A crystal with a specified elastic constant C11 from among crystals of space group Fm-3m that contain nitrogen

The aim was to identify, among 8 crystals of space group Fm-3m that contain nitrogen, a crystal whose elastic constant C11 is 80.9 GPa to within 10.0 GPa, with each candidate calculated in turn by MACE-MPA-0 in MACE. Earlier calculations provide the mean nearest-neighbour distance for every candidate, as summarized below.

```
candidate  mean nearest-neighbour distance (Å)
Co8CN                                    1.990
Ga8PN7                                   2.171
Ca6AuSiN2                                2.615
Mg2Sc6N                                  2.457
Mn8CN                                    2.021
Sc7ZrN8                                  2.260
Ca6SiBiN2                                2.660
Ni8CN                                    2.005
```

Among crystals of space group Fm-3m that contain nitrogen, a larger mean nearest-neighbour distance has mostly gone with a lower elastic constant C11 in earlier results, and the choice of candidates is guided by this. We began with Co8CN, whose elastic constant C11 comes out as 390.1 GPa. Being too high, this led us to a candidate with a larger mean nearest-neighbour distance, namely Ca6AuSiN2 (2.615 Å), for which the calculation gives 94.8 GPa. A linear estimate from the last two results places the target near a mean nearest-neighbour distance of 2.644 Å. The closest remaining candidate is Ca6SiBiN2, with 2.660 Å. It gives 83.2 GPa. This crystal is therefore the one that was looked for, and the search ends after three runs.